# Picking a crystal with a given transverse speed of sound from crystals of space group C2/m

Goal: among 12 crystals of space group C2/m, find one whose transverse speed of sound is 2.449 km/s, allowing 0.050 km/s either way. We run SevenNet-l3i5 in SevenNet for one candidate at a time. Earlier calculations give the mean nearest-neighbour distance for each candidate:

| candidate | mean nearest-neighbour distance (Å) |
|---|---|
| Hf5S2N5 | 2.24 |
| PdPtTe4 | 2.72 |
| CoPd2Rh | 2.68 |
| Lu3In2N5 | 2.36 |
| Li2Al3AuO6 | 1.90 |
| ZrHfCo2Ni2Si4 | 2.37 |
| Li2Al3CuO6 | 1.91 |
| Y3GaCu4O8 | 1.93 |
| Li2Al3AgO6 | 2.00 |
| Ca2HfTeO6 | 2.14 |
| TiW6 | 2.71 |
| Fe3Co2Pd5 | 2.60 |

In earlier results for crystals of space group C2/m, the crystals with a lower transverse speed of sound were mostly the ones with a larger mean nearest-neighbour distance, so we use the mean nearest-neighbour distance to guide the search.

1. The first candidate is Hf5S2N5, and its transverse speed of sound comes out as 2.679 km/s.
2. To bring the value down, we choose a crystal with a larger mean nearest-neighbour distance, namely ZrHfCo2Ni2Si4 (2.37 Å). The result is 2.784 km/s.
3. ZrHfCo2Ni2Si4 does not follow the rule of thumb: its result moved away from the target. So the mean nearest-neighbour distance is not everything, and we continue. To bring the value down, we choose a crystal with a larger mean nearest-neighbour distance, namely Fe3Co2Pd5 (2.60 Å). The result is 2.482 km/s.

This crystal meets the target of 2.449 km/s within the tolerance, and the search ends.